### ZnPt2Sn (F-43m): change in volume per atom against pressure

Runs in VASP 6.6.1 with PBEsol are used to find the pressure at which the change in volume per atom of ZnPt2Sn (F-43m) comes to -4.17 %, to within 0.30 %. No setting other than 4, 8, 12 and 16 GPa can be run.

At 12 GPa, the first calculation gives -6.13 %.

The value is below the target. With only one run the direction is unclear, so 4 GPa is tried next, giving -2.30 %.

Drawing a straight line through the last two results puts the target near 7.9 GPa. At 8 GPa, the nearest available, the value is -4.33 %.

This is close enough, and the search ends.

For reference, the runs above in the order they were made.

| pressure (GPa) | change in volume (%) |
|---|---|
| 12 | -6.13 |
| 4 | -2.30 |
| 8 | -4.33 |